Search over pressure for a chosen mean nearest-neighbour distance in NbMoSeS3 (P3m1)

Runs with PBE+D3(BJ) in VASP 6.6.1 are used to locate the pressure at which the mean nearest-neighbour distance of NbMoSeS3 (P3m1) equals 2.441 Å, within 0.001 Å. Available settings for the runs: 0, 1.5, 3, 4.5 and 6 GPa. No other values can be run.

Starting at 0 GPa, the result is 2.453 Å.

Current value: too high. Since pressure usually brings the atoms closer together, the next setting is 3 GPa. Result: 2.441 Å. That meets the target 2.441 Å within tolerance. Search stopped after two runs.